# Minimum direct gap of CO2 (Cmce) as a function of pressure

Calculations with LDA in GPAW determine the pressure at which the minimum direct gap of CO2 (Cmce) comes to 7.59 eV, within 0.01 eV. Geometries were taken from a prior relaxation with HSE06+D3. Runs are available only at 0, 0.5, 1 and 2 GPa.

At 0 GPa, the first result is 7.73 eV. The starting setting lay at the limit of the range, and its value exceeded the target. All remaining candidates lay on one side of it. 0.5 GPa was tried next and gave 7.65 eV. A linear estimate points to roughly 0.88 GPa, so the next run is at the nearest setting, 1 GPa. It gives 7.59 eV. This lies within the tolerance of the target, so the search ends.